The aim is to find the pressure at which the mean nearest-neighbour distance of LuNbO4 (P-4m2) reaches 2.058 Å, within 0.001 Å. This is determined with r2SCAN calculations in VASP. Runs are available at 0, 5, 10 and 20 GPa and at no intermediate or further settings.

Starting at 0 GPa, the calculated value is 2.071 Å. The result so far is too high. Since pressure usually brings the atoms closer together, the next run used 5 GPa, which gave 2.066 Å. A linear estimate based on the last two runs gives 13.0 GPa. This is rounded to the nearest available setting, 10 GPa, which gives 2.063 Å. A straight line through the last two runs reaches the target at about 18.3 GPa. The nearest available setting is 20 GPa, which gives 2.058 Å. This is within the tolerance, so the search ends after four runs.